This section describes a search among 10 crystals that contain cadmium for one whose mean nearest-neighbour distance equals 2.3417 Å, within 0.0100 Å. Each candidate is calculated individually with MS2 in VASP 6.6.1.

The mean atomic mass is already known for each candidate and is listed in the following table.

| candidate | mean atomic mass (u) |
|---|---|
| MgCdTeSe (Pmm2) | 85.82 |
| CdS (wurtzite) | 72.23 |
| HgCdSe2 (P3m1) | 117.74 |
| CdF2 (fluorite) | 50.14 |
| Cd3Hg2Te5 (I-4m2) | 137.64 |
| ZrCdCu2 (Heusler) | 82.68 |
| CdSe (wurtzite) | 95.69 |
| Cd4Te2SeS (P3m1) | 101.98 |
| CdTe (zinc blende) | 120.00 |
| Cd3Pd2 (P-3m1) | 110.01 |

In earlier results for crystals that contain cadmium, those with a higher mean atomic mass have mostly shown a larger mean nearest-neighbour distance. The search makes use of this relation when selecting candidates.

Cd3Hg2Te5 is taken as the first candidate. The calculated mean nearest-neighbour distance is 2.8178 Å. This is too high, so a crystal with a lower mean atomic mass is chosen next: CdF2, with a mean atomic mass of 50.14 u. It gives 2.3418 Å. This crystal meets the criterion, and no further candidates need to be examined.